# Adjustment of share of Al replaced by In to obtain a prescribed mean nearest-neighbour distance for AlSb (zinc blende)

The share of Al replaced by In at which the mean nearest-neighbour distance of AlSb (zinc blende) equals 2.7155 Å within 0.0080 Å is sought. Calculations are carried out with PBEsol in VASP 6.6.1. Runs are possible at the following settings only: 0, 25, 50, 75 and 100 %.

A first calculation at 75 % yields 2.7378 Å. Because a single run gives no indication of how the setting should be changed to lower the value, a second run is performed at 50 %. The result is 2.7163 Å. With this result inside the tolerance, the search is complete after two runs.